Calculations with PBEsol in VASP are used to find the pressure at which the lattice parameter c of LiSb3O8 (P2_1/c) comes to 10.30 Å, to within 0.01 Å. Calculations are available only at 0, 3, 6 and 9 GPa.

Initially, a run is made at 0 GPa. It returns 10.35 Å. Pressure usually shortens the lattice parameters, as is known. As the value so far is too high, the search continues with 3 GPa, which produces 10.30 Å. This lies within the tolerance, and no further runs are required.